# A screen of crystals of four elements for a chosen transverse speed of sound

Among 9 crystals of four elements, we look for one whose transverse speed of sound comes to 2.808 km/s, with a tolerance of 0.040 km/s. We compute the transverse speed of sound candidate by candidate, using MACE-MPA-0 in MACE.

Earlier calculations supply the volume per atom for all candidates, and I list them here.

| candidate | structure | volume per atom (Å³) |
|---|---|---|
| InBPN | P3m1 | 14.2 |
| Ta4CoNi3Si4 | Pm | 13.3 |
| Co3NiPtRu5 | P4mm | 12.9 |
| NbW2Si5Ge | Cm | 14.1 |
| AlGaSbP | P222_1 | 24.9 |
| Ta4NbVN6 | P3 | 10.9 |
| PtIrSiGe | Pm | 15.6 |
| Fe3NiAg2Pt6 | C2/m | 14.8 |
| Ca2GaAgTe4 | I-42m | 38.6 |

The choice follows a trend from earlier results. In crystals of four elements, the transverse speed of sound is mostly lower when the volume per atom is larger.

We start with Co3NiPtRu5, whose transverse speed of sound comes out at 3.296 km/s. Because the result is too high, we move to a larger volume per atom and choose Fe3NiAg2Pt6 (14.8 Å³). Its result is 2.223 km/s. The last two results suggest, by a straight line, a volume per atom of about 13.8 Å³ for the target. Among the candidates left, NbW2Si5Ge (14.1 Å³) is nearest, and its result is 4.225 km/s. To bring the result down, we look for a crystal with a larger volume per atom. InBPN, at 14.2 Å³, gives 2.784 km/s. The result falls within the tolerance, so this is the crystal the search is after.